This section seeks the strain along [100] under uniaxial stress for which TaNbRu6 (P4/mmm) attains a transverse strain of -0.51 %, allowing a deviation of 0.06 %. The transverse strain is calculated with r2SCAN using VASP. Runs were possible at -1.5, -0.75, +0.75 and +1.5 % only, and the discussion below is confined to these settings.

A first run is made at +0.75 %, yielding -0.27 %. At +1.5 %, the calculation gives -0.52 %. This setting was selected because the preceding value was too high and because a crystal that is stretched in one direction usually shrinks across it.

As this value is within the tolerance of the target, the search is concluded, having required two runs in total. Interpolation between the calculated points indicates that exactly -0.51 % would correspond to a setting of about +1.470 %.